# Selecting from crystals of space group P-62m by longitudinal speed of sound

Find which of 11 crystals of space group P-62m has a longitudinal speed of sound within 0.1 km/s of 5.4 km/s. Each candidate is calculated in turn, using SevenNet-0 in SevenNet.

Each candidate's mean atomic mass is already available and is listed here.

```
candidate   mean atomic mass (u)
LiCuSi                        33
Fe6Ge2B                       55
Hf2P                         129
CaAgAs                        74
V10Si3Sn3                     59
CaAgP                         60
Co3W3Si2Ge                    95
Zr10Al3As3                    76
YCdPd                        103
HfFePb                       147
Zr3Cu4Pb2                    105
```

Earlier results suggest that, for crystals of space group P-62m, a higher mean atomic mass usually comes with a lower longitudinal speed of sound, so we choose accordingly.

Candidate 1 is Hf2P, with a longitudinal speed of sound of 4.2 km/s.

Too low, so Zr10Al3As3 is tried next, with its lower mean atomic mass of 76 u. Result: 4.8 km/s.

Too low. We therefore take Fe6Ge2B, whose mean atomic mass is lower (55 u), and obtain 5.4 km/s.

That matches the target within the tolerance, and the search is complete after three runs.